For MgZnO2 (R3m), find the biaxial strain in the (10-10) plane that gives a maximum zone-centre phonon frequency without LO shift of 547.78 cm⁻¹, within 0.90 cm⁻¹. Method PBEsol, program VASP. Runs are possible only at -2.25, -1.5, -0.75 and 0 %.

Beginning at −2.25 %: 560.14 cm⁻¹.

With the first run at an end of the range and its value too high, only one direction is left. Running −1.5 % gives 553.71 cm⁻¹.

A straight line through the last two runs reaches the target near −0.81 %. The nearest available setting is −0.75 %, which gives 548.03 cm⁻¹.

Done: −0.75 % gives 548.03 cm⁻¹, close enough to 547.78 cm⁻¹, in three runs.